Our goal is a crystal with a substitution energy of −0.44 eV, allowing 0.10 eV either way. There are 9 tellurium-doped crystals to choose from, and each calculation, done with PET-OMAD-S in UPET, covers one of them.

The table below lists the change in volume per atom of each candidate, known from earlier calculations.

```
candidate  crystal structure                      defect  change in volume (%)
Cu3AsS4               Pmn2_1  Te-doped, cell of 32 atoms                  2.60
Pd3P                    Pnma  Te-doped, cell of 32 atoms                  3.11
Nb2AsP                  Imm2  Te-doped, cell of 36 atoms                  1.82
CdS              zinc blende  Te-doped, cell of 32 atoms                  1.81
B4PN3                   Pmm2  Te-doped, cell of 32 atoms                  4.40
SiAs2                   Pa-3  Te-doped, cell of 24 atoms                  2.47
BaMg2Bi2               P-3m1  Te-doped, cell of 30 atoms                 −0.11
MoP                  WC type  Te-doped, cell of 36 atoms                  2.37
Ga2PN                   P3m1  Te-doped, cell of 36 atoms                  2.67
```

Earlier results for tellurium-doped crystals show that those with a larger change in volume per atom mostly have a higher substitution energy. We use this to guide the choice.

First up is Te-doped B4PN3, with a result of 6.23 eV. That's above the target. Next is Te-doped CdS, whose change in volume per atom is smaller at 1.81 %, and it gives 2.88 eV. Since the result exceeds the target, the next candidate has a smaller change in volume per atom. This is Te-doped BaMg2Bi2 (−0.11 %), which gives −1.00 eV. The search ends without finding a suitable crystal. By our rule and the values computed so far, the change in volume per atom should lie between −0.11 % and 1.81 %, yet none of the remaining candidates falls there. The closest result was for Te-doped BaMg2Bi2, which gave −1.00 eV.